**Screening crystals of space group P-6m2 by density**

Which of 13 crystals of space group P-6m2 has a density of 5.214 g/cm³, within 0.200 g/cm³? The density is calculated for one candidate at a time with PBEsol in VASP 6.6.1.

For all candidates the mean atomic mass is known in advance.

| candidate | mean atomic mass (u) |
|---|---|
| ScAlIn2O6 | 39.8 |
| SrTi2PbO6 | 48.7 |
| Sc2AlBiO6 | 42.2 |
| ScTi6V | 47.9 |
| WMoN2 | 77.0 |
| V6AlSiC4 | 34.1 |
| RbCdCO3F | 39.6 |
| Cr4AlPbC2 | 58.3 |
| V4GeSn3H4 | 53.0 |
| GaInBi2Se6 | 107.6 |
| InCuPd2 | 97.8 |
| Ti9Nb | 52.4 |
| SrLiAs | 56.5 |

Earlier results for crystals of space group P-6m2 show that a higher mean atomic mass mostly goes with a higher density. This guides the choice among the candidates. The search starts with Sc2AlBiO6. The result is 5.464 g/cm³. That is too high. The next candidate has a lower mean atomic mass. It is ScAlIn2O6, at 39.8 u, and it gives 5.555 g/cm³. ScAlIn2O6 moved the result the wrong way despite its mean atomic mass. The mean atomic mass does not decide everything. The search continues. With the result too high, I turned to V6AlSiC4, which has a lower mean atomic mass (34.1 u), and obtained 5.391 g/cm³. This is the crystal that was sought. The search ends.